### Which pressure brings TiHgSbN (P3m1) to the target mean nearest-neighbour distance?

At which pressure does the mean nearest-neighbour distance of TiHgSbN (P3m1) come to 2.167 Å, within 0.003 Å? We answer this with PBE calculations in VASP. The workflow supports runs at 0, 2, 4, 6 and 8 GPa and at no other settings.

The starting point is 0 GPa, with a result of 2.192 Å.

With the value too high at this point, the physics helps: pressure usually brings the atoms closer together. Following that, the next setting is 4 GPa, which gave 2.152 Å.

Drawing a straight line through the last two results puts the target at about 2.5 GPa. We run at 2 GPa, the closest setting available, and get 2.167 Å.

This is close enough to the target of 2.167 Å, and the search ends after three runs.

The table below lists every run from this section in the order it was carried out.

```
pressure (GPa)  mean nearest-neighbour distance (Å)
0                                             2.192
4                                             2.152
2                                             2.167
```